To find which of 11 crystals of space group F-43m that contain indium has an elastic constant C12 of 23 GPa within 4 GPa, candidates are calculated singly with PBEsol in GPAW. The following values of formation energy come from earlier calculations on the candidates.

| candidate | formation energy (eV/atom) |
|---|---|
| LiInAgPd | -0.4035 |
| Li2InCu | -0.2257 |
| ZrInFeCo | -0.2212 |
| TiInFeCo | -0.2335 |
| Na2InPb | -0.1244 |
| Li2InAg | -0.3178 |
| Li2InCd | -0.3273 |
| LiGaInPt | -0.5524 |
| HfInFeCo | -0.2333 |
| Na2GaIn | -0.0981 |
| KGaIn2 | 0.0163 |

For crystals of space group F-43m that contain indium, earlier results link the formation energy to the elastic constant C12: where the formation energy is higher, the elastic constant C12 is mostly lower. The choice of candidates follows this.

TiInFeCo comes first and gives an elastic constant C12 of 136 GPa. The result exceeds the target. KGaIn2, whose formation energy is higher at 0.0163 eV/atom, follows and gives 26 GPa. This is the crystal sought. The search took two runs.